At what biaxial strain in the (100) plane does the mean nearest-neighbour distance of MnCoNiPd (Pmmm) reach 2.6102 Å, to within 0.0030 Å? We answer this with calculations using PBE in Quantum ESPRESSO. It should be borne in mind that the computations are limited to -3, -2, -1 and 0 %.

At 0 % the calculation gives 2.6162 Å.

It is known that stretching a crystal usually moves its atoms apart. With the present result too high, that points us towards -1 %, and the calculation there gives 2.6013 Å. The target of 2.6102 Å lies between the results for -1 % and 0 %, which are neighbouring settings, but neither result is within the tolerance. The closer of the two is 0 %, with 2.6162 Å. A straight line between the two results reaches the target at about -0.4 %.